Candidates: 15 crystals of space group P3m1 that contain nitrogen. Target lattice parameter a 3.10 Å ± 0.02 Å. One calculation per candidate, rev-vdW-DF2, VASP.

Listed below: candidates and mean atomic mass (known beforehand).

```
candidate   mean atomic mass (u)
ScGaB2N4                    24.0
Ga4B2P3N3                   36.3
Al4B2P3N3                   22.0
AlIn2B3N6                   31.1
VPbAsN                      86.8
AlGa2SbN2                   52.7
Ga3B3Sb2N4                  45.1
B2SbN3                      30.9
AlGa2B3N6                   23.6
InB2PN2                     32.6
In4B2P3N3                   51.3
AlB5P2N4                    16.6
Al2GaB3N6                   20.0
GaAlN2                      31.2
Ga3InSbN3                   61.0
```

For crystals of space group P3m1 that contain nitrogen, earlier results give a trend: where the mean atomic mass is higher, the lattice parameter a is mostly larger. The choice of candidates follows this.

AlIn2B3N6 first. Result 2.72 Å. This is too low, so the next candidate has a higher mean atomic mass: AlGa2SbN2, with 52.7 u. It gives 3.16 Å. A line through the last two points gives mean atomic mass near 49.8 u. In4B2P3N3, at 51.3 u, is nearest. Result 3.26 Å. Against the heuristic: In4B2P3N3 is further from the target. Mean atomic mass is not all that counts. Continuing. As the result is too high, the search moves to a lower mean atomic mass and takes Ga4B2P3N3 (36.3 u), which comes out at 3.10 Å. This is the crystal sought. Search closed.